### Screening crystals that contain aluminium by transverse speed of sound

There are 9 crystals that contain aluminium to choose from. We want one with a transverse speed of sound of 3.602 km/s, give or take 0.070 km/s. We calculate one candidate at a time with PBEsol in VASP 6.6.1.

The following table gives the mean nearest-neighbour distance of every candidate, taken from earlier calculations.

| candidate | structure | mean nearest-neighbour distance (Å) |
|---|---|---|
| TiAlCo | I4mm | 2.48 |
| YScAlInN4 | P2/m | 2.20 |
| AlGaIn2N4 | P3m1 | 1.99 |
| Na2AlIn | F-43m | 3.08 |
| La6AlInN2 | Fm-3m | 2.73 |
| AlN | P6_3/mmc | 1.91 |
| Y3AlC | Pm-3m | 2.62 |
| Y3AlP4 | Pm-3m | 2.76 |
| Ti3AlN4 | P3m1 | 1.93 |

I used a trend from earlier results for crystals that contain aluminium. In these, a larger mean nearest-neighbour distance mostly comes with a lower transverse speed of sound.

First we calculate YScAlInN4. It gives 4.327 km/s. That value is too high. We move to a larger mean nearest-neighbour distance and take TiAlCo, whose mean nearest-neighbour distance is 2.48 Å. The result is 3.670 km/s. That matches the target of 3.602 km/s within the tolerance. The search ends with this crystal.